Setting the in-plane stress of CoNiSb6 (C2/m) with the biaxial strain in the (001) plane: a worked example

Which biaxial strain in the (001) plane gives CoNiSb6 (C2/m) an in-plane stress of -2.7 GPa? We accept any result within 0.4 GPa. To find out, we run PBEsol calculations in SIESTA 5.4.2. Only the following settings can be chosen for a run: -2, -1, +1 and +2 %.

First we try +2 %. We obtain 2.9 GPa.

The current value is too high. Here the physics helps, since more stretching needs more tensile stress. The next setting is therefore +1 %. It gives 1.5 GPa.

Draw a straight line through the last two runs. It reaches the target at about -2.0 %. The nearest available setting is -2 %, which gives -3.5 GPa.

One result is above the target and one is below. They come from -2 % and +1 %. So we run at -1 %, between them, and obtain -1.7 GPa.

We are left with two neighbouring settings, -2 % and -1 %. Their results enclose the target, -2.7 GPa. Still, neither is close enough. The best we have is -2 %, which gives -3.5 GPa. A linear estimate puts the target at about -1.6 %.